**Finding the biaxial strain in the (001) plane that gives Zn3CdSe4 (P-43m) a chosen mean nearest-neighbour distance**

We want to find the biaxial strain in the (001) plane at which Zn3CdSe4 (P-43m) has a mean nearest-neighbour distance of 2.477 Å, within 0.001 Å. To find it, we use calculations with PBEsol, carried out in VASP. Calculations are available only at the following settings: -0.8, 0, +0.8 and +1.6 %.

The search begins at 0 %, where the result is 2.473 Å. The value so far is too low. Since stretching a crystal usually moves its atoms apart, the next setting should lie on the side this indicates, so we try +1.6 %. It gives 2.482 Å.

If we draw a straight line through the last two results, it meets the target near +0.71 %. We run at +0.8 %, the closest setting available, and obtain 2.477 Å. With this, the target of 2.477 Å is met within the tolerance, and the search is complete.

The table below lists all of these runs in the order in which they were made.

| strain (%) | mean nearest-neighbour distance (Å) |
|---|---|
| 0 | 2.473 |
| 1.6 | 2.482 |
| 0.8 | 2.477 |